# Screening crystals that contain silicon by density

We are looking among 12 crystals that contain silicon for one with a density of 7.7 g/cm³, give or take 0.2 g/cm³. Candidates are calculated one by one with PBEsol in GPAW. For reference, the known values of mean atomic mass are:

```
candidate	structure	mean atomic mass (u)
HfTaSiGe	Pm	115.04
ZrTaSi2	Pmn2_1	82.09
ZrW3Si2Ge2	Pmm2	105.52
TiIrSi2	Pmc2_1	74.06
ZrSiGePbO8	P2	43.93
TaWSi3Ge	P4mm	86.95
TaVSiC	R3m	68.00
MoSiGe	C2/m	65.55
LaTaSiGeO8	I-4m2	45.71
SiSn2C	P-4m2	69.38
Pt2SiGe3	Cm	106.02
Si3Pb	P-4m2	72.86
```

The choice is guided by earlier results for crystals that contain silicon, where a higher mean atomic mass usually came with a higher density.

1. Our first run is on ZrSiGePbO8, which gives 6.8 g/cm³.
2. Below target, so on to MoSiGe, where the mean atomic mass is higher (65.55 u). It gives 7.7 g/cm³.

So this is the one, and the search ends here.